**A wanted shear modulus sought among crystals that contain lithium**

A shear modulus of 15 GPa, to within 3 GPa, is the aim of a search among 10 crystals that contain lithium. Candidates are calculated one at a time with r2SCAN in GPAW. The candidates are listed below together with their volume per atom, taken from earlier calculations.

```
candidate,structure,volume per atom (Å³)
LiPd2Sb,Heusler,15.9
LiPd2Sn,Heusler,15.7
LiPd2Si,Heusler,13.0
Li3SbS4,P-43m,29.0
Li6CdCl8,Fm-3m,18.6
LiPd2Ge,Heusler,13.7
LiRu2W,Heusler,13.6
LiGa2Au,Heusler,15.8
Li2CdPb,Heusler,19.7
LiCoIrSi,F-43m,11.2
```

The choice is guided by earlier results for crystals that contain lithium, in which those with a larger volume per atom mostly have a lower shear modulus.

The search starts with LiPd2Si, giving 45 GPa.

As the value is too high, LiGa2Au is calculated next, its volume per atom being larger at 15.8 Å³. The result is 14 GPa.

This crystal is therefore the one sought, and the search is ended.